## Search for a target maximum zone-centre phonon frequency without LO shift among crystals that contain lithium

The search covers 9 crystals that contain lithium, with the goal of a maximum zone-centre phonon frequency without LO shift of 388.77 cm⁻¹ to within 10.00 cm⁻¹. Candidates are calculated one by one with PBE as implemented in VASP.

Values of the bulk modulus for the candidates are known from earlier calculations and are collected below.

| candidate | bulk modulus (GPa) |
|---|---|
| NaLiTe (P4/nmm) | 24 |
| Li2Se (antifluorite) | 34 |
| LiRuN (P6_3mc) | 101 |
| Li6CdO4 (P4_2/nmc) | 79 |
| LiScCoH5 (P4/nmm) | 49 |
| Ba2Li2AsP (Pmm2) | 36 |
| BaLi2 (P6/mmm) | 11 |
| LiSc2Ga2 (P4/mbm) | 61 |
| LiBr (rock salt) | 26 |

Earlier results for crystals that contain lithium indicate that the bulk modulus and the maximum zone-centre phonon frequency without LO shift mostly rise together. Candidates with a higher bulk modulus are therefore expected to have a higher maximum zone-centre phonon frequency without LO shift. For the first candidate, Ba2Li2AsP, the calculated maximum zone-centre phonon frequency without LO shift is 359.00 cm⁻¹. Since the result is below the target, a crystal with a higher bulk modulus is chosen next. This is LiSc2Ga2, whose bulk modulus is 61 GPa, and its result is 391.80 cm⁻¹. That result is within the tolerance, so this is the crystal that was sought.